Adjustment of biaxial strain in the (0001) plane toward a set volume per atom for ZnS (P6_3mc)

The aim was to find the biaxial strain in the (0001) plane at which the volume per atom of ZnS (P6_3mc) reached 19.76 Å³, within 0.05 Å³. Calculations with PBEsol in VASP 6.6.1 were used. Runs were possible only at -2, -1, 0, +1 and +2 %.

The first run, at +1 %, gave 19.49 Å³. The value so far was too low. Since stretching a crystal usually gives it more volume, the next run used +2 %, which gave 19.76 Å³. That met the target of 19.76 Å³ within the tolerance, which closed the search.